Our task is to find the strain along [0001] under uniaxial stress for which the minimum direct gap of CdS (wurtzite) comes to 0.988 eV, allowing a deviation of 0.008 eV. The calculations are done with PBEsol in VASP 6.6.1. Keep in mind that the search is limited to the settings 0, +1, +2 and +3 %, because runs can only be carried out at these.

We begin at 0 % and obtain 1.086 eV. With the starting setting at one extreme and its result too high, the remaining options all lay in one direction. Following that direction, +2 % was run next and gave 1.014 eV. Assuming the result changes linearly through the last two runs, the target lies at about +2.7 %. Using the nearest possible setting, +3 %, we obtain 0.972 eV. No available setting gives a result within the tolerance. The neighbouring settings +2 % and +3 % bracket the target of 0.988 eV, yet both miss it. Of the two, +3 % comes closest, at 0.972 eV. Interpolating linearly between them, we would expect the target near +2.6 %.